Let's find which thickness of a film with (11-20) faces brings the mean nearest-neighbour distance of AsP (R3m) to 2.3343 Å, within 0.0040 Å. The calculations use PBEsol in the unnamed code. We can only run the calculation at a fixed set of settings, namely 5.4, 9.1, 12.7 and 16.3 Å.

Starting at 9.1 Å, the result is 2.3039 Å.

The result is too low. To find out which direction helps, we make a second run at 12.7 Å, which comes out at 2.3318 Å.

This result is within the tolerance, which ends the search.